A search of crystals of the Cu3Au type for a given density

Given 11 crystals of the Cu3Au type, we look for one whose density equals 7.07 g/cm³ within 0.50 g/cm³, calculating candidates one by one with r2SCAN in the unnamed code.

The mean atomic mass is already known for each candidate:

```
candidate  mean atomic mass (u)
LiAg3                        83
TiPt3                       158
CoAu3                       162
Nb3Ag                        97
TiGa3                        64
CoPt3                       161
EuSn3                       127
Nd3Tl                       159
TaPt3                       192
NbZn3                        72
TaIr3                       189
```

Earlier results for crystals of the Cu3Au type show that those with a higher mean atomic mass mostly have a higher density. This guides the choice of the next candidate. A first calculation, for LiAg3, yields a density of 8.30 g/cm³. This result is too high. A crystal with a lower mean atomic mass is tried next. That is NbZn3, with a mean atomic mass of 72 u. It gives 8.09 g/cm³. The result exceeds the target. We therefore choose TiGa3, whose mean atomic mass is lower (64 u), and obtain 6.92 g/cm³. The condition is satisfied, and the search is complete after three runs.